We looked for the share of Ni replaced by Ag at which the density of states near the Fermi level of FeNiPt2 (P4/mmm) comes to 0.870 states/eV per atom, allowing a tolerance of 0.006 states/eV per atom. Each run used PBE in GPAW 26.7.0. Calculations are available only at the following settings: 0, 33.3, 66.7 and 100 %.

A first calculation at 33.3 % yields 0.888 states/eV per atom. Too high so far, and one point is not enough to choose a direction. The second run, at 100 %, gives 0.784 states/eV per atom.

The results at 33.3 % and 100 % fall on either side of the target. A run at 66.7 %, in between, gives 0.857 states/eV per atom. No setting reaches the target within the tolerance. The target of 0.870 states/eV per atom lies between the results for 33.3 % and 66.7 %, which are neighbours, but neither is close enough. The nearer one is 66.7 %, with 0.857 states/eV per atom. A straight line between the two results would hit the target at about 53 %.